We search for the biaxial strain in the (110) plane at which the mean nearest-neighbour distance of In2AsP (P-4m2) reaches 2.550 Å within 0.001 Å, computing each run with LDA in VASP. We restrict the calculations to the settings -0.8, 0, +0.8 and +1.6 %, since the setup admits no others.

We start at 0 % and obtain 2.556 Å.

So far the value is too high. We know that stretching a crystal usually moves its atoms apart. The next run therefore uses -0.8 % and returns 2.550 Å. The result meets the target of 2.550 Å within the tolerance, so the search stops here.